## Setting the volume per atom of VHI (P6_3/mmc) by varying the pressure

The question is this. At which pressure does the volume per atom of VHI (P6_3/mmc) reach 20.3 Å³, within 0.2 Å³? Calculations with MACE-MPA-0 in MACE 0.3.16 will answer it. Calculations are available only at the following settings: 0, 2, 4 and 6 GPa.

A first calculation at 2 GPa yields 22.2 Å³.

So far the result is too high. It is known that pressure lowers the volume per atom. The search therefore moves to 6 GPa. The value there is 20.4 Å³. The target of 20.3 Å³ is thus met. The search required two runs.